Among 12 crystals that contain indium, I looked for one with a longitudinal speed of sound of 4.90 km/s (within 0.20 km/s), calculating the candidates one after another with PET-OMat-S in UPET 0.3.1.

From earlier calculations, the volume per atom of each candidate is already known:

| candidate | structure | volume per atom (Å³) |
|---|---|---|
| InP | wurtzite | 26.45 |
| Sc3Al2InN6 | Cm | 10.84 |
| In4Sb3P | Pmm2 | 33.75 |
| GaInAsN | P3m1 | 19.53 |
| Sc2InN3 | I4/mmm | 12.06 |
| AlIn2P2N | P3m1 | 20.97 |
| Na3InCo2O6 | C2/m | 10.76 |
| Ga4In2As3P3 | Cm | 24.05 |
| InCd2CuS4 | I-42m | 23.84 |
| In2AuSb3 | Imm2 | 34.29 |
| MnAlInCo | Imma | 14.41 |
| GaInBiAs | R3m | 31.55 |

Among crystals that contain indium, earlier results indicate that a larger volume per atom usually goes with a lower longitudinal speed of sound. That trend is used to guide the search. The search begins with Na3InCo2O6, for which the longitudinal speed of sound is 6.17 km/s. That is too high, so the next candidate should have a volume per atom that is larger: GaInAsN, with 19.53 Å³. It gives 4.68 km/s. As the result lies below the target, the search continues with Sc2InN3, where the volume per atom is smaller at 12.06 Å³, and obtains 7.70 km/s. As the result lies above the target, the search continues with MnAlInCo, where the volume per atom is larger at 14.41 Å³, and obtains 4.82 km/s. That matches the target of 4.90 km/s, and the search ends after four runs.